Finding the share of In replaced by Al that gives GaInAs2 (R3m) a chosen lattice parameter a

We want the lattice parameter a of GaInAs2 (R3m) to come to 4.0904 Å, give or take 0.0070 Å, by changing the share of In replaced by Al. Each run is a calculation with PBEsol in GPAW 26.7.0. Only the following settings are available for runs: 0, 25, 50, 75 and 100 %.

A first calculation at 0 % yields 4.1596 Å. The result at the extreme setting exceeds the target, which leaves settings on a single side. Of these, 50 % is the next to run, and it returns 4.0888 Å. We have reached the target of 4.0904 Å within the tolerance, which ends the search. Interpolated between the runs, the value would equal 4.0904 Å at roughly 48.9 %.